Calculations with PBEsol in CP2K are used to find the pressure at which the mean nearest-neighbour distance of NbWO4 (Cmmm) comes to 1.980 Å, within 0.001 Å. For this question, results can be obtained at 0, 2, 4 and 6 GPa only.

A first run was made at 0 GPa, giving 1.984 Å.
The result so far is too high. Given that pressure usually brings the atoms closer together, the appropriate next setting is 2 GPa, and the value obtained with it is 1.980 Å.
The tolerance is met, so the search is ended here.